Which of the crystals that contain barium has the wanted Debye temperature

Which of these 16 crystals that contain barium has a Debye temperature of 203.3 K, within 10.0 K? The Debye temperature is calculated with PBEsol in VASP, one candidate at a time.

Earlier calculations already give the mean nearest-neighbour distance for every candidate, as listed here.

```
candidate	structure	mean nearest-neighbour distance (Å)
BaCd2As2	P-3m1	2.843
BaMgAl3	I-4m2	2.876
BaMg2BiAs	C2/m	2.891
Ba2TeS	P4/mmm	3.336
BaCaTi2O6	Fm-3m	2.122
Ba2NaBrO6	Fm-3m	2.068
K2BaMgP2O8	P-3m1	1.828
Ba4Sr2H3N3	C2/m	2.648
BaNaNbSnO6	F-43m	2.161
BaHF	half-Heusler	2.687
Ba3SnO	Pm-3m	2.917
Ba2TiPbO6	Amm2	2.128
Ba2ZnMoO6	Fm-3m	2.132
Ba3SrS4	Pm-3m	3.128
Ba2SrSO6	Fm-3m	2.002
Ba2CuBrO2	R-3m	2.324
```

Earlier results for crystals that contain barium show that those with a larger mean nearest-neighbour distance mostly have a lower Debye temperature, which helps guide the choice.

The search starts with BaNaNbSnO6, which gives 566.3 K. To bring the value down, a crystal with a larger mean nearest-neighbour distance is needed. Ba2TeS, with a mean nearest-neighbour distance of 3.336 Å, gives 206.6 K. That matches 203.3 K within the tolerance, so this crystal is the one sought, found after two runs.